Which of 13 films with (010) faces that contain silicon has a density of states near the Fermi level of 0.51 states/eV per atom, within 0.02 states/eV per atom? We calculate the density of states near the Fermi level for one candidate at a time, using PBE in the unnamed plane-wave code.

Earlier calculations give the mean nearest-neighbour distance of each candidate. The table below lists these values.

| candidate | crystal structure | film | mean nearest-neighbour distance (Å) |
|---|---|---|---|
| Si6Ge2SnC3(010) | Cm | 10.8 Å | 2.0329 |
| TiSi(010) | Cmmm | 16.8 Å | 2.6410 |
| Ni3PdSi4(010) | P2_1/m | 5.1 Å | 2.2668 |
| NiPdSi2(010) | P2_1/m | 3.4 Å | 2.2258 |
| TiVSi4(010) | Amm2 | 5.2 Å | 2.4758 |
| Ni4Si2GeSn(010) | – | 12 Å, Sn at the surface | 2.3218 |
| Ni2SiGe(010) | Pmc2_1 | 11.5 Å | 2.3051 |
| W2MoSi6(010) | Fmmm | 7.9 Å | 2.5489 |
| HfTiSi4(010) | Amm2 | 3.6 Å | 2.4359 |
| NiPdSiGe(010) | Pmn2_1 | 11.5 Å | 2.3831 |
| TaNi4Si2Ge(010) | – | 12 Å, Ta at the surface | 2.3370 |
| HfTiSi2(010) | Pmc2_1 | 5.1 Å | 2.5183 |
| ZrWSi2(010) | – | 10 Å, Zr at the surface | 2.5225 |

Among films with (010) faces that contain silicon, a larger mean nearest-neighbour distance has mostly gone with a higher density of states near the Fermi level in earlier results. This helps us decide which candidate to try.

We begin with Si6Ge2SnC3(010). Its density of states near the Fermi level comes out as 0.24 states/eV per atom.

Too low. To bring the value up, we move to a larger mean nearest-neighbour distance. The next candidate is NiPdSi2(010) with 2.2258 Å, and it gives 0.52 states/eV per atom.

That value is near enough to the target, and we stop here with this crystal.